Dependence of the volume per atom of KAuCl4 (P2_1/c) on strain along [010] under uniaxial stress

The strain along [010] under uniaxial stress is sought at which KAuCl4 (P2_1/c) has a volume per atom of 27.96 Å³, with a tolerance of 0.01 Å³. Calculations with PBEsol in VASP decide the question. Runs can be performed at 0, +0.8, +1.6 and +2.4 %, and at no other setting.

A first calculation at 0 % returns 27.89 Å³.

The current result is too low, and stretching a crystal usually gives it more volume. The search therefore moves to +0.8 %. Result: 27.97 Å³.

The tolerance is met, and no further runs are needed. The search took two runs.